We look for a crystal with a mean nearest-neighbour distance of 2.352 Å, allowing 0.030 Å, among 12 crystals of space group Pm-3m. One candidate at a time is calculated with LAK in VASP. The table below lists each candidate with its mean atomic mass, which is known in advance.

```
candidate  mean atomic mass (u)
Ti3AlN                       37
Sc3GaO                       44
Ba4Se3S                     102
ScIn3N4                      56
Ca3InO                       50
Sr3SbN                       80
Sc3AlO                       36
Mg3PbS4                      51
Sc3InO                       53
Li4ClF3                      15
Ti4BN3                       31
Co3NiSi8                     38
```

To choose among the candidates, we use what earlier results for crystals of space group Pm-3m show: a higher mean atomic mass mostly comes with a larger mean nearest-neighbour distance.

The first candidate is Sc3InO, with a mean nearest-neighbour distance of 2.438 Å. The value is too high. A lower mean atomic mass should help, so Ca3InO (50 u) is next. Its result is 2.659 Å. This is a step in the wrong direction. For Ca3InO the mean atomic mass did not predict the result well, which shows that other factors matter too. The search goes on. Since the result lies above the target, we turn to a crystal with a lower mean atomic mass. This is Ti4BN3, at 31 u, and it gives 2.165 Å. A straight line through the last two results puts the target at a mean atomic mass of about 38 u. Of the candidates left, Co3NiSi8 comes nearest (38 u), and it gives 2.314 Å. The value is too low. A higher mean atomic mass should help, so Sc3GaO (44 u) is next. Its result is 2.377 Å. This is close enough to 2.352 Å, so this crystal is the answer to the search.